## Biaxial strain in the (110) plane as a means to set the volume per atom of HfO2 (P4_2/nmc)

The aim here is to find the biaxial strain in the (110) plane that gives HfO2 (P4_2/nmc) a volume per atom of 10.677 Å³, within 0.030 Å³. All runs use PBE, in VASP. The available runs are limited to -3, -2, -1 and 0 %.

At 0 %, the first run gives 11.224 Å³. The next run uses -1 % and gives 11.043 Å³. This choice follows from the last result, which was too high, and from the fact that stretching a crystal usually gives it more volume.

A straight line through the last two points crosses the target at about -3.0 %. The run at -3 %, the nearest setting, gives 10.684 Å³. This meets the target of 10.677 Å³ within the tolerance. The search is complete.